This part of the data set records a search for the share of Hg replaced by Zn that brings the volume per atom of CdHg3Te4 (P-43m) to 30.98 Å³, to within 0.20 Å³, using calculations with Stillinger-Weber in LAMMPS. Because runs are possible only at 0, 33.3, 66.7 and 100 %, any setting outside this list lies beyond what the data set can address.

The first run, at 0 %, gives 33.77 Å³.

The search began at one end of the settings, where the result turned out too high. Only one direction was left open after that, and the following run, at 66.7 %, gave 30.99 Å³.

The result falls within the tolerance around the target 30.98 Å³, which ended the search after two runs.